A crystal with the wanted volume per atom among crystals that contain selenium

Among 15 crystals that contain selenium, I'm looking for one whose volume per atom comes to 29.6 Å³, within 0.6 Å³. Method: TPSS in VASP, one candidate per run. For reference, the mean atomic mass of each candidate, known beforehand:

```
candidate     structure  mean atomic mass (u)
CsAuSe             Cmcm                   136
Al2TeSe          P4/mmm                    65
PbSe2            I4/mcm                   122
CdSe        zinc blende                    96
InAuTeSe           P3m1                   130
MgSe             P6_3mc                    52
Pb6SeS5            C2/m                   124
BaSe          rock salt                   108
Sr2PdSe3           Immm                    86
Mg3CdSe4             Cm                    63
Pb2SeS             R-3m                   131
Ni2SeS             R-3m                    57
Pb6TeSe2S3       P4/mmm                   135
GaIn3Se4          I-42m                    91
Sn3PbSe4          Pm-3m                   110
```

Earlier results for crystals that contain selenium show that those with a higher mean atomic mass mostly have a larger volume per atom as well. That guides which candidate to try.

First candidate: Mg3CdSe4. Its volume per atom comes out at 27.5 Å³.

The result is below the target, so the next candidate should have a higher mean atomic mass. Al2TeSe has 65 u and comes out at 20.8 Å³.

Against the rule of thumb, Al2TeSe moved away from the target. Mean atomic mass is a guide, not the whole story. Since the result falls short of the target, Sn3PbSe4 follows, its mean atomic mass being higher at 110 u. The result is 28.1 Å³.

A straight line through the last two results puts the target at a mean atomic mass of about 119 u. Among the remaining candidates, PbSe2 comes nearest, at 122 u. It gives 27.1 Å³.

With PbSe2, the result moved off target despite its mean atomic mass. The search goes on. Being too low, this points towards a higher mean atomic mass. The candidate Pb6TeSe2S3, with a mean atomic mass of 135 u, gives 29.1 Å³.

So this crystal is the one, and no further candidates need checking.